### Density of Fe2MoB4 (Immm) as a function of biaxial strain in the (100) plane

At which biaxial strain in the (100) plane does the density of Fe2MoB4 (Immm) reach 6.959 g/cm³, within 0.010 g/cm³? This is determined by calculations with PET-OMat-S in UPET 0.3.1. No settings other than 0, +0.75, +1.5 and +2.25 % were considered in the calculations.

The value obtained in the first run, at 0 %, is 7.175 g/cm³. The next run used +0.75 %, which gave 7.099 g/cm³. This setting was chosen on the side indicated by physics, since stretching a crystal usually lowers its density and the preceding value was too high. The target is estimated at about +2.13 % by a straight line through the two latest runs. The nearest setting that can be used is +2.25 %, and it gives 6.963 g/cm³. The target 6.959 g/cm³ is thereby reached within the tolerance, and no further runs were made.

A complete record of the runs, arranged in the order in which they were made, is given in the table below.

```
strain (%)  density (g/cm³)
0                     7.175
0.75                  7.099
2.25                  6.963
```